Solution: choosing among crystals that contain zinc by density

Problem: which of 15 crystals that contain zinc has a density of 2.6 g/cm³, to within 0.4 g/cm³? We calculate the density with PBEsol in SIESTA 5.4.2, one candidate at a time.

Below is the mean atomic mass of each candidate, known before the search starts.

\begin{tabular}{lr}
\hline
candidate & mean atomic mass (u) \\
\hline
InGaZnO4 (Imma) & 44.85 \\
Zn5CdS6 (R3m) & 52.64 \\
Zn2NiPt (Pmmm) & 96.13 \\
HfZnSb2 (R3m) & 121.85 \\
Zn3CdTeS3 (P3m1) & 66.54 \\
ZnCdSe2 (R3m) & 83.93 \\
Li6ZnCd (R-3m) & 27.43 \\
ZnGeN2 (P2\_1/c) & 41.51 \\
ZnHgF3 (R-3c) & 64.59 \\
SrZnAu5 (I-4m2) & 162.55 \\
K6ZnS4 (P6\_3mc) & 38.93 \\
Mg3Zn5S8 (Pm) & 41.02 \\
Zn2SiO4 (I-42d) & 31.83 \\
MgZn2CdO4 (Ima2) & 41.43 \\
CdZnS2 (P3m1) & 60.48 \\
\hline
\end{tabular}

Previous results for crystals that contain zinc indicate that the density is mostly higher when the mean atomic mass is higher. That helps us choose among the candidates.

The first candidate is HfZnSb2, and its density comes out as 6.6 g/cm³. The value exceeds the target. Next is ZnCdSe2, with a lower mean atomic mass, namely 83.93 u. The calculation gives 5.4 g/cm³. That is too high, so the next candidate has a lower mean atomic mass: Zn5CdS6, with 52.64 u. It gives 4.3 g/cm³. The value exceeds the target, so Zn2SiO4, with a lower mean atomic mass of 31.83 u, comes next and gives 4.7 g/cm³. Here the trend breaks down: Zn2SiO4 ends up further from the target. We keep in mind that the mean atomic mass is only a rough guide and continue. Since the value is too high, Li6ZnCd is chosen for its lower mean atomic mass of 27.43 u. Its result is 2.8 g/cm³. The search ends here, since this is the crystal we wanted.